At which pressure does the c-axis lattice thermal conductivity at 300 K of CdAs2O6 (P-31m) reach 5.8 W/(m K), within 0.2 W/(m K)? Calculations with PET-OMat-S in UPET 0.3.1 are used to answer this. Calculations are available at 0, 1.5, 3 and 6 GPa and at no other settings.

The search opens with a run at 0 GPa, which gives 4.3 W/(m K). Since the first run sat at a limit of the range and undershot, the remaining candidates all lie on one side. Of these, 1.5 GPa comes next, with a result of 5.0 W/(m K). A linear estimate from the last two results puts the target near 3.2 GPa. The closest setting that can be used is 3 GPa, where the result is 5.8 W/(m K). Since this falls within the tolerance, the search is complete.